We determine the biaxial strain in the (001) plane at which the in-plane stress of Si3Ge (Pmn2_1) reaches −1.2 GPa to within 0.2 GPa, using PBEsol calculations in GPAW 26.7.0. No settings other than -1.5, -0.75, +0.75 and +1.5 % were included in the calculations.

At +0.75 %, the first run returns 1.2 GPa. The result to date is too high. It is established that more stretching needs more tensile stress, so the search continues with −1.5 %, for which a value of −2.5 GPa is obtained. From a linear estimate through the last two points, the target should lie at roughly −0.71 %. At −0.75 %, the closest available setting, we obtain −1.2 GPa. Agreement with −1.2 GPa is thus achieved within the tolerance, concluding the search after three runs.